Using PBEsol in GPAW, I went through 8 crystals of three elements one at a time to find one with a transverse speed of sound of 2.01 km/s, allowing 0.06 km/s.

Here is the mean atomic mass for each candidate, which was known beforehand.

```
candidate  structure  mean atomic mass (u)
Na2AuSn        F-43m                  90.4
Zn3CdO4         Amm2                  46.6
HfSiSe        P4/nmm                  95.2
Al4As3P        I-42m                  45.5
RbLiSe        P4/nmm                  57.1
CuBTe2         I-42d                  82.4
SrMgS2        P4/mmm                  44.0
Ba3PbO         Pm-3m                 127.0
```

For crystals of three elements, a higher mean atomic mass had mostly gone with a lower transverse speed of sound in earlier results. I chose candidates with that in mind.

The first candidate was CuBTe2, and its transverse speed of sound came out as 2.64 km/s. Since the value was too high, I went for HfSiSe, with a higher mean atomic mass of 95.2 u. It came out at 3.11 km/s. The step to HfSiSe led away from the target, against expectation, so the mean atomic mass did not tell the whole story. The search continued. Since the value was too high, I went for Ba3PbO, with a higher mean atomic mass of 127.0 u. It came out at 2.03 km/s. The result was within the tolerance, so the search among the crystals ended here after three runs.